The aim was to find the biaxial strain in the (010) plane that brings the density of PdPt3SiGe3 (Pm) to 12.258 g/cm³, within 0.020 g/cm³. The calculations used PBEsol in VASP. Calculations are available only at -1.6, -0.8, 0, +0.8 and +1.6 %.

The initial run at 0 % resulted in 12.330 g/cm³. So far the result is too high. It is known that stretching a crystal usually lowers its density. The search therefore moves to +1.6 %. There the value is 12.181 g/cm³. From the last two runs, a linear estimate puts the target at about +0.77 %. The run at the nearest setting, +0.8 %, yielded 12.255 g/cm³. This meets the tolerance. In total, the search required three runs.